### Matching a set lattice parameter a for SrZrAl2O6 (Imm2) by varying the pressure

At which pressure does the lattice parameter a of SrZrAl2O6 (Imm2) come to 5.305 Å, within 0.004 Å? Calculations with CHGNet 0.3.0, run in the chgnet package, are used to find out. Runs can be carried out at 0, 1.5, 3 and 6 GPa, and nowhere in between.

Starting at 0 GPa, the result is 5.382 Å. At this stage the result is too high. It is known that pressure usually shortens the lattice parameters, so the search moved to 1.5 GPa, which gave 5.365 Å. A linear estimate from the last two runs puts the target at roughly 6.8 GPa. The closest setting available is 6 GPa, and it gives 5.305 Å. This meets the target within the tolerance, so the search is complete after three runs.